InSb (Pmna): finding the strain along [001] under uniaxial stress that gives a chosen transverse strain

At which strain along [001] under uniaxial stress does the transverse strain of InSb (Pmna) come to 0.461 %, within 0.090 %? I answered this with PET-MAD-S 1.6 calculations in UPET. The settings are limited to -3, -1.5, +1.5 and +3 %, so any run has to use one of them.

At +3 %, the first run gave -0.964 %.

The current value is too low. A crystal that is stretched in one direction usually shrinks across it, so I chose -1.5 % as the next setting. It gave 0.469 %.

Since this lies within the tolerance, no further runs were needed. The search took two runs in total.